Take W2TeSe3 (P3m1). Which pressure gives it an effective hole mass of 0.80 mₑ, to within 0.01 mₑ? We'll find out by running rev-vdW-DF2 in VASP. We can't pick any setting we like. We can run at 0, 2, 4 and 8 GPa, and only there.

Start with 2 GPa. It comes out at 0.95 mₑ. That's too high. One run doesn't tell us which way to go. So we try 8 GPa next. It gives 0.80 mₑ. That is within the tolerance. We stop here.